**Finding the strain along [100] under uniaxial stress that gives YTaSi2O8 (I-4m2) a target mean nearest-neighbour distance**

At what strain along [100] under uniaxial stress does YTaSi2O8 (I-4m2) reach a mean nearest-neighbour distance of 1.7305 Å, to within 0.0010 Å? To find out, we run SevenNet-l3i5 calculations in SevenNet at several settings. Only the following settings are available for runs: -2, -1, 0, +1 and +2 %.

We start at 0 % and get 1.7325 Å. The result so far is too high. Since stretching a crystal usually moves its atoms apart, the next run moves to −2 %, which gives 1.7221 Å. Since the runs at −2 % and 0 % bracket the target, the next run is at −1 %, in between. The result is 1.7272 Å. Neither −1 % nor 0 % gives a result within the tolerance, although the target 1.7305 Å lies between them and no setting sits in between. We report 0 % as the closest, with 1.7325 Å. Drawing a straight line between the two results suggests the target would be reached near −0.4 %.